We want to find the strain along [0001] under uniaxial stress at which BN (wurtzite) has a maximum zone-centre phonon frequency without LO shift of 1109.41 cm⁻¹, with a tolerance of 0.50 cm⁻¹. To do this, we run PBEsol calculations in VASP at several settings. Keep in mind that the search is limited to the settings 0, +0.5, +1 and +1.5 %, because runs can only be carried out at these.

A first run at 0 % returns 1116.50 cm⁻¹. We started at the edge of the range of settings. That result was too high, which left only the settings on one side as candidates. Of these, +0.5 % came next, with a result of 1112.77 cm⁻¹.

The last two runs define a straight line, and it meets the target at about +0.95 %. Since +1 % is the nearest setting we can use, we run there and find 1109.13 cm⁻¹. That is close enough to the target of 1109.41 cm⁻¹, and no further runs were needed. In total the search took three runs.